**The pressure at which Rb3SbBr6 (Fm-3m) reaches a given lattice parameter a**

Let us ask at what pressure the lattice parameter a of Rb3SbBr6 (Fm-3m) equals 11.179 Å, allowing a tolerance of 0.050 Å. The answer comes from calculations with SevenNet-l3i5, made in SevenNet. Calculations are available only at the following settings: 0, 1.5, 3 and 6 GPa.

A first calculation at 0 GPa yields 12.137 Å. It helps here to recall that pressure usually shortens the lattice parameters. The value obtained so far is too high, so the next run uses 3 GPa, on the side this indicates, and yields 11.505 Å. A straight line through the last two points meets the target at about 4.5 GPa. The nearest available setting, 6 GPa, yields 11.150 Å. This lies within the tolerance of the target, so the search ends after three runs.